Which of 13 crystals of two elements has an elastic constant C44 of 89.28 GPa, within 3.00 GPa? We calculate the elastic constant C44 one candidate at a time with PET-OMAD-S in UPET 0.3.1.

We already have the mean nearest-neighbour distance for all candidates from earlier calculations. Here they are:

<table>
<tr><th>candidate</th><th>mean nearest-neighbour distance (Å)</th></tr>
<tr><td>SrCd (CsCl type)</td><td>3.4353</td></tr>
<tr><td>Na3P (P6_3/mmc)</td><td>2.8712</td></tr>
<tr><td>SnTe (R3m)</td><td>3.1399</td></tr>
<tr><td>TiGa3 (I4/mmm)</td><td>2.6480</td></tr>
<tr><td>TlCl (rock salt)</td><td>3.1653</td></tr>
<tr><td>LiGa3 (Cu3Au type)</td><td>2.8203</td></tr>
<tr><td>SiC (P6_3mc)</td><td>1.8861</td></tr>
<tr><td>TiAs (rock salt)</td><td>2.5609</td></tr>
<tr><td>SnO2 (rutile)</td><td>2.0667</td></tr>
<tr><td>NiAs (NiAs type)</td><td>2.4237</td></tr>
<tr><td>NbMo (CsCl type)</td><td>2.7661</td></tr>
<tr><td>HfW2 (cubic Laves)</td><td>2.8218</td></tr>
<tr><td>Ti3Pd5 (P4/mmm)</td><td>2.6427</td></tr>
</table>

In earlier results for crystals of two elements, the ones whose mean nearest-neighbour distance is larger mostly have an elastic constant C44 that is lower, so the mean nearest-neighbour distance is a useful guide here.

First up is NbMo, with an elastic constant C44 of 41.65 GPa. That is too low, so a crystal with a smaller mean nearest-neighbour distance is next: NiAs, whose mean nearest-neighbour distance is 2.4237 Å. It gives 53.20 GPa. Below the target. SnO2 has a smaller mean nearest-neighbour distance, 2.0667 Å, and gives 87.45 GPa. This crystal meets the requirement, which finishes the search after three runs.